Tuning the in-plane stress of ZrHf2VSe8 (P-3m1) by biaxial strain in the (0001) plane

Which biaxial strain in the (0001) plane gives ZrHf2VSe8 (P-3m1) an in-plane stress of −2.614 GPa, to within 0.200 GPa? Calculations with PBE+D3(BJ) in the unnamed plane-wave code are used to find out. Consider only -2, -1, +1 and +2 %, since runs at any other setting are not possible here.

The run at −1 % returns −1.253 GPa. The value so far is too high. Since more stretching needs more tensile stress, the next setting is −2 %. It gives −2.580 GPa. Result: −2 %, with −2.580 GPa, which is within tolerance of the target −2.614 GPa.